Which of these 9 crystals of four elements has a maximum atomic spin moment of 3.376 μB, to within 0.100 μB? We find out by calculating candidates one after another with PBEsol in Quantum ESPRESSO 7.5. From earlier calculations, the candidates have the following values of mean nearest-neighbour distance:

| candidate | mean nearest-neighbour distance (Å) |
|---|---|
| MnNiRhGe (F-43m) | 2.55 |
| KVCuN2 (P-4m2) | 2.13 |
| LaCrAsO (P4/nmm) | 2.39 |
| Ca2HfRuO6 (I4/m) | 2.07 |
| MgMn2Ni4Si (R-3m) | 2.40 |
| MnAl4Co2Ni (P4/mmm) | 2.47 |
| VTlAgF6 (F-43m) | 2.04 |
| TiNbPb2O6 (P4/mmm) | 2.13 |
| Cr2AlCuSe6 (R3) | 2.48 |

Earlier work on crystals of four elements gives a useful rule of thumb: larger mean nearest-neighbour distance, mostly larger maximum atomic spin moment. That is what steers the next pick.

1. We start with Cr2AlCuSe6. Its maximum atomic spin moment is 2.521 μB.
2. That is too low, so we move to a crystal with a larger mean nearest-neighbour distance: MnNiRhGe, at 2.55 Å. It gives 3.404 μB.

That matches the target of 3.376 μB, and the search ends with this crystal.